## Hunting for a particular minimum direct gap among crystals of space group Pmm2 that contain bromine

Which of 14 crystals of space group Pmm2 that contain bromine has a minimum direct gap of 1.07 eV, to within 0.07 eV? To find out, the minimum direct gap is calculated for one candidate at a time with PBE+D3(BJ) in VASP.

For each candidate, the volume per atom has already been calculated. Those values are as follows.

| candidate | volume per atom (Å³) |
|---|---|
| SrHgPBr | 29.29 |
| In2BrClO2 | 20.79 |
| MgZnI2Br2 | 33.43 |
| SrPbAsBr | 42.25 |
| Ti2BrN2Cl | 17.29 |
| Al2Se2BrCl | 22.55 |
| CdHgI2Br2 | 36.61 |
| MgPbI2Br2 | 39.36 |
| ScNbBr2N2 | 19.86 |
| MgCdI2Br2 | 35.78 |
| ZrTiBr2N2 | 19.75 |
| ZnCdI2Br2 | 34.14 |
| LaNbBr2N2 | 22.56 |
| Zr2BrN2Cl | 20.48 |

Looking at earlier results for crystals of space group Pmm2 that contain bromine, a larger volume per atom generally comes with a larger minimum direct gap. This trend, limited to crystals of space group Pmm2 that contain bromine, shapes the search.

1. For MgZnI2Br2, the first crystal calculated, the minimum direct gap is 2.53 eV.
2. That is too high, so the next candidate should have a smaller volume per atom: Ti2BrN2Cl, with 17.29 Å³. It gives 0.58 eV.
3. A linear estimate from the two latest results places the target at about 21.35 Å³ in volume per atom. In2BrClO2, at 20.79 Å³, is the closest remaining candidate, giving 2.19 eV.
4. From the last two results, the linear estimate is a volume per atom of about 18.36 Å³. ZrTiBr2N2 comes nearest among those not yet tried, with 19.75 Å³, and gives 1.04 eV.

This is the crystal being sought, so the search ends here.